Which pressure puts the density of BP (wurtzite) at 3.05 g/cm³, within 0.01 g/cm³? Calculations with PBEsol in GPAW settle it. Runs are only available at 0, 1.5, 3 and 6 GPa.

I started at 1.5 GPa and got 3.03 g/cm³. So far the result is too low. Because pressure raises the density, the setting moves to 3 GPa, which gives 3.05 g/cm³. This is within the tolerance, and the search is done.